Sought: which of 8 crystals that contain magnesium has a maximum zone-centre phonon frequency without LO shift of 709.7 cm⁻¹, within 20.0 cm⁻¹. The maximum zone-centre phonon frequency without LO shift is calculated with MACE-MPA-0 in MACE, one candidate at a time. Known bulk modulus of the candidates, from previous calculations:

```
candidate          bulk modulus (GPa)
Mg2CuHg3O6 (C2/m)               90.65
MgZnCu2O4 (Pmmm)               171.34
MgAl2Ga (I-4m2)                 58.38
Mg4ZrSnO8 (F-43m)              135.66
MgHfO3 (Pnma)                  170.57
SrMgCuAs2 (P3m1)                48.95
Li6MgO4 (P6_3mc)                80.67
MgRh4O8 (R3m)                  113.54
```

Among crystals that contain magnesium, a higher bulk modulus has mostly gone with a higher maximum zone-centre phonon frequency without LO shift in earlier results. The choice is guided by this.

1. The first candidate is Mg2CuHg3O6, with a maximum zone-centre phonon frequency without LO shift of 604.6 cm⁻¹.
2. Since the last value falls short of the target, a candidate with a higher bulk modulus is chosen. MgRh4O8 (113.54 GPa) gives 532.2 cm⁻¹.
3. The result for MgRh4O8 moved away from the target, against the rule of thumb. So the bulk modulus is not all that counts. The search continues. Since the last value falls short of the target, a candidate with a higher bulk modulus is chosen. MgHfO3 (170.57 GPa) gives 746.5 cm⁻¹.
4. Above target, so the next candidate has a lower bulk modulus: Mg4ZrSnO8 at 135.66 GPa, giving 716.1 cm⁻¹.

The target of 709.7 cm⁻¹ is met by this crystal. The search is complete after four runs.